At which biaxial strain in the (001) plane does the band gap of WMo2TeO12 (Cm) come to 0.932 eV, within 0.020 eV? This is determined with PBEsol in VASP. Calculations are available for -1.5, -1, -0.5 and 0 % only.

At -1.5 %, the first run yields 1.091 eV.

A value that is too high was obtained in the first run, which used the extreme setting. Only one side is therefore left, and -1 % is run next, giving 0.986 eV.

The direction was correct, though the target was not yet reached. At -0.5 %, further along, 0.888 eV is obtained.

The target of 0.932 eV falls between the results for -1 % and -0.5 %, which are adjacent settings, yet neither result is within the tolerance. -0.5 % comes closest, at 0.888 eV. A straight line between the two results gives about -0.72 %.